This search goes through 8 crystals of two elements to find a minimum direct gap of 1.3 eV, within 0.1 eV. We calculate the minimum direct gap with B3LYP in PySCF 2.15.1 for one crystal at a time. A relaxation with r2SCAN precedes these calculations and supplies the structures.

Each candidate comes with a known mean atomic mass, as listed below:

| candidate | mean atomic mass (u) |
|---|---|
| CsAu (CsCl type) | 164.94 |
| Li2Te (antifluorite) | 47.16 |
| SiSn (P3m1) | 73.40 |
| KBr (rock salt) | 59.50 |
| BSb (zinc blende) | 66.28 |
| HgS (zinc blende) | 116.33 |
| SiGe (zinc blende) | 50.36 |
| AlAs (zinc blende) | 50.95 |

Among crystals of two elements, a higher mean atomic mass mostly goes with a smaller minimum direct gap, as earlier results show. The search uses this to choose its candidates.

For SiGe, the first candidate, the calculated minimum direct gap is 3.1 eV. Too high, so we pick a crystal with a higher mean atomic mass, namely SiSn at 73.40 u. It yields 1.3 eV. This crystal is therefore the one the search looks for.